Which of 13 point defects in crystals that contain tantalum has a substitution energy of 1.472 eV, within 0.100 eV? We answer this by calculating one candidate at a time with PBEsol in GPAW. Previous calculations provide the distance to the site's neighbours of all candidates, and we summarise them in the table that follows.

| candidate | crystal structure | defect | mean distance to neighbours (Å) |
|---|---|---|---|
| Ta5Si3 | P6_3/mcm | Mo-doped, cell of 32 atoms | 2.5980 |
| TaNbC | P3m1 | B-doped, cell of 27 atoms | 2.2116 |
| TaGa3 | I4/mmm | Al-doped, cell of 36 atoms | 2.8088 |
| TaNbC2 | R-3m | W-doped, cell of 32 atoms | 2.2030 |
| Ta3SiGe5 | C2 | Zr-doped, cell of 27 atoms | 2.7990 |
| Ta3Mo2C5 | C2/m | Zr-doped, cell of 30 atoms | 2.2570 |
| Ta6GeSn | Pm-3 | Si-doped, cell of 32 atoms | 2.8617 |
| TaAl3 | I4/mmm | Hf-doped, cell of 36 atoms | 2.8371 |
| TaNb3As2P2 | Cm | W-doped, cell of 24 atoms | 2.5290 |
| TaBO4 | I4_1/amd | Cd-doped, cell of 36 atoms | 2.0586 |
| TaNbAl6 | C2/m | Ga-doped, cell of 24 atoms | 2.8176 |
| TaB2 | P6/mmm | Nb-doped, cell of 24 atoms | 2.4285 |
| TaNb5C6 | R32 | S-doped, cell of 24 atoms | 2.3264 |

Among point defects in crystals that contain tantalum, a larger distance to the site's neighbours mostly goes with a lower substitution energy, as earlier results show. We use this to choose which candidate to calculate.

We begin with S-doped TaNb5C6. Result: 0.615 eV. We are below the target and go to a smaller distance to the site's neighbours: the calculation for B-doped TaNbC, with a distance to the site's neighbours of 2.2116 Å, yields 0.738 eV. Too low. The next candidate should have a smaller distance to the site's neighbours, so we take Cd-doped TaBO4, whose distance to the site's neighbours is 2.0586 Å. Result: 9.170 eV. The last two results, on a straight line, point to a distance to the site's neighbours of roughly 2.1983 Å. Among those left, W-doped TaNbC2 is closest (2.2030 Å). Result: 1.624 eV. The search ends here without a match. The results so far and the rule that guided the search indicate that the wanted crystal should have a distance to the site's neighbours between 2.2030 Å and 2.2116 Å, but none of the untried candidates falls in that range. The closest result came from W-doped TaNbC2, with 1.624 eV. In all, four runs were made.